The aim was to find, among 8 crystals of space group I-4m2, one whose mean nearest-neighbour distance is 2.364 Å to within 0.030 Å. I used rSCAN in VASP 6.6.1 and calculated one candidate at a time. The table below gives the known mean atomic mass of every candidate.

| candidate | mean atomic mass (u) |
|---|---|
| AlGa2P3 | 43.2 |
| In3Sb2As | 110.5 |
| Al3Sb2As | 66.6 |
| Ti4CN | 36.2 |
| Al2InAs2N | 55.4 |
| Y2AsPO8 | 34.3 |
| Sc2GaInN4 | 41.3 |
| GeBiSbSe4 | 102.8 |

For crystals of space group I-4m2, earlier results indicate that a higher mean atomic mass mostly goes with a larger mean nearest-neighbour distance, and I chose the candidates with this in mind.

1. I started with Al3Sb2As, which gives 2.584 Å.
2. Since the result is too high, the next candidate has a lower mean atomic mass. I chose AlGa2P3 (43.2 u), which gives 2.361 Å.

This crystal is the one I was looking for.